# Identifying, among films that contain oxygen, a crystal with a specified electron affinity

The aim here is to identify, among 15 films that contain oxygen, a crystal whose electron affinity equals 2.81 eV within 0.10 eV. Candidates are calculated one after another with r2SCAN+D3(BJ) in the unnamed plane-wave code. These calculations start from structures that had already been relaxed with r2SCAN. Previous calculations supply the following values of the band gap for the candidates.

```
candidate,crystal structure,film,band gap (eV)
Sr2GaSbO6(100),I4/m,8.3 Å,1.72
CdSnO3(11-20),R-3,8.2 Å,1.71
Ga2O3(001),C2/m,11.3 Å,1.78
La3LuO6(010),Cm,7.7 Å,3.24
SrBiIO2(100),Cmcm,5.9 Å,3.14
SrBiClO2(100),Cmcm,11.4 Å,2.08
KSbO3(10-11),R-3,4.5 Å,3.18
WSnO4(110),I4_1md,4.8 Å,3.77
LuGaO3(11-20),R3c,10.8 Å,3.37
Zn2CuAs2O8(001),P-1,12.6 Å,1.67
Nb2Cu3O8(001),P-1,5.8 Å,0.50
NbAlO4(010),Pbcn,11.3 Å,3.18
Sr2HfSiO6(110),Fm-3m,8.2 Å,1.62
ZrTiO4(110),C2/m,3.7 Å,4.26
Al2Ga2GeO8(001),C2/m,22.9 Å,2.19
```

Earlier results for films that contain oxygen show that those with a larger band gap mostly have a smaller electron affinity, and this guides the choice of candidates.

1. The first calculation, for Al2Ga2GeO8(001), gives an electron affinity of 4.80 eV.
2. The result lies above the target. A candidate with a larger band gap is therefore selected, namely WSnO4(110), at 3.77 eV, and its calculation yields 2.74 eV.

This crystal is therefore the one sought, and the search ends.